The aim was to find the strain along the line at right angles to a shortest lattice vector under uniaxial stress at which WMoS4 (single layer) attained a band gap of 2.12 eV within 0.03 eV. Calculations were performed with HSEsol in VASP. The geometries were taken from an earlier relaxation with PBE. Only the settings 0, +1.5, +3 and +4.5 % were available for the calculations.

The search began at 0 %, which gave 2.28 eV.
An extreme setting was used first, and its result was too high. This left settings on one side only. Of these, +1.5 % was calculated next, with a result of 2.17 eV.
Since the last change was in the correct direction but too small, we continued to +3 % and obtained 2.02 eV.
The results for +1.5 % and +3 %, adjacent among the available settings, enclosed the target of 2.12 eV, but both missed the tolerance. With 2.17 eV, +1.5 % was the closer of the two. A linear estimate between them located the target near +2.0 %.